This search asks which biaxial strain in the (111) plane gives CdF2 (fluorite) a minimum optical phonon frequency of 170.63 cm⁻¹, with a tolerance of 1.00 cm⁻¹. The answer comes from a series of calculations with PBE in VASP. Only 0, +0.8, +1.6 and +2.4 % are available as settings for the runs, and any answer must be chosen from among them.

Our first calculation, at 0 %, yields 201.07 cm⁻¹. Since the first run sat at the edge of the available settings and its value was too high, all remaining candidates lie on one side. Of these, +0.8 % comes next, and it gives 191.45 cm⁻¹. The last two runs define a straight line that crosses the target at around +2.53 %. At +2.4 %, the closest setting to that, the result is 171.27 cm⁻¹. This is close enough to 170.63 cm⁻¹ to count as a match, so no further runs are needed. In total we made three runs.